# How pressure controls the density of AlIn2SbAs2 (P3m1)

We look for the pressure that gives AlIn2SbAs2 (P3m1) a density of 5.32 g/cm³, to within 0.01 g/cm³. Each run is a PBEsol calculation in VASP. Each run must use one of the listed settings. These are 0, 1, 2 and 3 GPa.

First try: 0 GPa. This gives 5.14 g/cm³. Our value is too low. Because pressure raises the density, the search moves toward 1 GPa. That run gives 5.23 g/cm³. Next comes a linear estimate. The last two runs point to about 2.0 GPa. At 2 GPa, the closest setting, the result is 5.32 g/cm³. Close enough. The target of 5.32 g/cm³ is reached, and the search ends after three runs.